We want to find the pressure at which LiCuPbN2 (P-4m2) has a lattice parameter a of 3.74 Å, within 0.01 Å. The runs are done with PBEsol in Quantum ESPRESSO. Keep in mind that calculations are available only at 0, 4, 8 and 12 GPa, so the answer has to be one of these settings.

Starting at 12 GPa, we find 3.64 Å. So far the result is too low. Recall that pressure usually shortens the lattice parameters. Following that, we try 8 GPa next and obtain 3.67 Å. Drawing a straight line through the last two results, we expect the target at about −1.3 GPa. The nearest setting we can use is 0 GPa, and it gives 3.74 Å. The result lies within the tolerance, and we are done.